Search over thickness of a film with (001) faces for a set mean nearest-neighbour distance in LiAlO2 (P4_12_12)

For LiAlO2 (P4_12_12), the question is which thickness of a film with (001) faces gives a mean nearest-neighbour distance of 1.740 Å, to within 0.002 Å. It is answered with PBE calculations in Quantum ESPRESSO. Calculations are restricted to 4.7, 6.3, 7.9 and 9.4 Å, with no values in between.

At 7.9 Å, the first result is 1.764 Å. As the value is too high and the direction is not yet known, the next run is at 9.4 Å. It yields 1.773 Å. Reversing direction, the next run at 6.3 Å returns 1.744 Å. The last step went the right way but not far enough, so the next run is at 4.7 Å. It gives 1.739 Å. That is close enough to 1.740 Å, and the search finishes here.

The table below gives every run, in chronological order.

<table>
<tr><th>thickness (Å)</th><th>mean nearest-neighbour distance (Å)</th></tr>
<tr><td>7.9</td><td>1.764</td></tr>
<tr><td>9.4</td><td>1.773</td></tr>
<tr><td>6.3</td><td>1.744</td></tr>
<tr><td>4.7</td><td>1.739</td></tr>
</table>